### Search for the biaxial strain in the (11-20) plane that gives Si2Ge3Sn (P3m1) the wanted density

For Si2Ge3Sn (P3m1), the biaxial strain in the (11-20) plane was sought at which the calculated density equals 4.532 g/cm³ within 0.005 g/cm³. All runs used GFN1-xTB in tblite 0.8.0. Runs are restricted to -2.4, -1.6, -0.8 and 0 %.

Starting at 0 %, the calculation yields 4.421 g/cm³.

It is known that stretching a crystal usually lowers its density. With the current value too low, -1.6 % is chosen next and yields 4.496 g/cm³.

A straight line through the last two runs reaches the target at about -2.37 %. The nearest available setting is -2.4 %, which gives 4.530 g/cm³.

That is close enough to 4.532 g/cm³, and the search concludes after three runs.